Task: find the pressure at which the lattice parameter a of Al8C3N4 (R-3m) reaches 3.1879 Å within 0.0030 Å, using PBEsol calculations in VASP. The search is restricted to the settings 0, 2.5, 5 and 10 GPa.

The first run, at 2.5 GPa, gives 3.2015 Å. Value too high. Since pressure usually shortens the lattice parameters, next: 10 GPa, giving 3.1624 Å. Drawing a straight line through the last two results gives roughly 5.1 GPa. The closest setting, 5 GPa, yields 3.1878 Å. This meets the target: 5 GPa gives 3.1878 Å, after three runs.